Using the chgnet package with CHGNet 0.3.0, we looked for the pressure at which HfTi2Pb3O9 (Cmmm) attains a density of 8.824 g/cm³, accepting results within 0.030 g/cm³. Runs are available at 0, 3, 6 and 12 GPa and at no other settings.

At 0 GPa, the starting point, the result is 8.676 g/cm³. The value so far is too low. Since pressure raises the density, the next run moved to 6 GPa, which gave 8.998 g/cm³. Following a straight line through the two most recent runs, we expect the target around 2.8 GPa. At 3 GPa, the nearest available setting, we obtain 8.845 g/cm³. This is close enough to 8.824 g/cm³ to satisfy the tolerance, and the search stops at this point.